For ZrHf2C2N (P3m1), the biaxial strain in the (0001) plane is sought at which its density comes to 10.736 g/cm³, within 0.030 g/cm³, by means of PBE calculations performed with SIESTA. Calculations are available only at -1.2, 0, +1.2 and +2.4 %, so the answer can be given only in terms of these settings.

At +1.2 %, the initial run produces 10.552 g/cm³. It is established that stretching a crystal usually lowers its density. As the value found up to this point is too low, the search continued at -1.2 %, where the calculation gave 10.940 g/cm³. Drawing a straight line through the two most recent runs places the target at roughly +0.1 %, so the next run is made at the nearest available setting, 0 %, and gives 10.744 g/cm³. This lies within the tolerance of the target, and the search therefore ends here.